**Screening crystals of two elements for a target density**

Among 10 crystals of two elements, a crystal with a density of 13.9 g/cm³, within 0.6 g/cm³, was sought. Candidates were calculated one after another using PET-OMAD-S in UPET. For each candidate, the mean atomic mass was known beforehand:

| candidate | mean atomic mass (u) |
|---|---|
| PtIr3 (Pmmn) | 192.9 |
| PtSi (Pnma) | 111.6 |
| TiCu (P4/nmm) | 55.7 |
| BaCl2 (Pnma) | 69.4 |
| Al2Si (I4/mmm) | 27.3 |
| Rh3Ir (Cu3Au type) | 125.2 |
| TaW7 (P-4m2) | 183.5 |
| SrIn2 (P6/mmm) | 105.8 |
| Cu2Pt (P2_1/m) | 107.4 |
| W3Si (Pm-3n) | 144.9 |

Candidates were picked using a trend seen in earlier results for crystals of two elements, where those with a higher mean atomic mass mostly showed a higher density.

The search began with SrIn2, whose density came out as 6.1 g/cm³. Being too low, the value called for a crystal with a higher mean atomic mass. TaW7, at 183.5 u, was chosen and gave 18.8 g/cm³. A straight line through the last two results gave about 153.5 u for the mean atomic mass at the target. The candidate left closest to this was W3Si, at 144.9 u, and it gave 16.3 g/cm³. A straight line through the last two results put the target at a mean atomic mass of about 107.8 u. Of the remaining candidates, Cu2Pt came nearest, with 107.4 u, and it gave 14.0 g/cm³. With a result within the tolerance around the target of 13.9 g/cm³, this crystal was taken as the match after four runs.